**Memo: which of the films with (010) faces that contain carbon meets the wanted ionisation energy**

I am looking for a crystal among 11 films with (010) faces that contain carbon whose ionisation energy is 4.977 eV, give or take 0.070 eV. Each candidate is calculated separately with PBE in CP2K. Structural relaxation was done separately, with PBEsol, before the calculations reported here.

From earlier calculations I already have the band gap of every candidate. They are listed here.

```
candidate       crystal structure             film  band gap (eV)
Si6Ge3C(010)                   Cm            7.5 Å           0.18
Si3GeC(010)                    Cm            3.5 Å           0.87
Mg3NiC4(010)                 Immm            4.3 Å           0.63
Si3Ge3SnC(010)                 Cm            3.8 Å           0.67
BaCSNCl(010)               P2_1/m            9.1 Å           3.99
Pt2GeCO2(010)                  Pc           10.8 Å           0.52
KLaC2O6(010)                 C2/m            5.0 Å           4.00
Ge2SnC3(010)                 Imm2  5.0 Å, H-capped           2.65
Si2Ge3C(010)                   Cm            3.6 Å           0.76
Si4GeC(010)                  Imm2            3.6 Å           0.31
CaC2(010)                    C2/c            4.1 Å           3.41
```

For films with (010) faces that contain carbon, earlier results link a larger band gap to a higher ionisation energy in most cases. That guided which candidate I took. First run: Si6Ge3C(010), giving 4.643 eV. That is too low, so the next candidate should have a larger band gap. I chose Si3GeC(010), whose band gap is 0.87 eV. It gives 5.095 eV. From the last two runs, a straight line reaches the target at a band gap of about 0.69 eV. I took Si3Ge3SnC(010) (0.67 eV), the nearest one left, and got 5.031 eV. This is the crystal I was looking for, so the search ends here.